# A screen of crystals of four elements by extinction coefficient at 589 nm

To find which of 12 crystals of four elements reached an extinction coefficient at 589 nm of 2.962, within 0.070, candidates were calculated singly with r2SCAN in VASP 6.6.1.

The band gap of the candidates had been calculated before, and the values appear in the table below.

```
candidate   structure  band gap (eV)
Ga2TeSeS           Cc            2.2
CuSiSbS           R3m            0.4
SrCaTi2O6      P4/mmm            2.3
CdHgSn2Se2       Pmma            0.0
ZnCu2GeS4       I-42m            0.8
BaSrBi2O6          Cm            0.4
Ba2Cu2AsP       P-6m2            0.0
TaNbIn2O8          P2            3.9
ZnBeSn2As4      I-42m            0.5
TiTaSn2O6       Fm-3m            0.0
Zn4SiGeO8         I-4            2.9
CuBSeS            P-4            1.8
```

Among crystals of four elements, a larger band gap had mostly gone together with a lower extinction coefficient at 589 nm in earlier results. The search made use of this. First came SrCaTi2O6, and its extinction coefficient at 589 nm turned out to be 0.000. The result fell short, so a crystal with a smaller band gap came next. CdHgSn2Se2, at 0.0 eV, gave 2.933. That was close enough to 2.962, so this crystal was the one the search had been looking for. It took two runs.